For NaSnP (P6_3mc), we search for the biaxial strain in the (10-10) plane that yields a density of 3.580 g/cm³ within 0.009 g/cm³, running AM05 calculations in VASP 6.6.1. Runs are available at 0, +1, +2 and +3 % and at no other settings.

The search starts at 0 %, where the result is 3.757 g/cm³.

The current result is too high, and stretching a crystal usually lowers its density. The next run therefore uses +1 % and yields 3.699 g/cm³.

From the last two runs, a linear estimate gives about +3.1 %. The nearest setting we can use is +3 %, which yields 3.584 g/cm³.

The value now falls within the tolerance, which ends the search after three runs.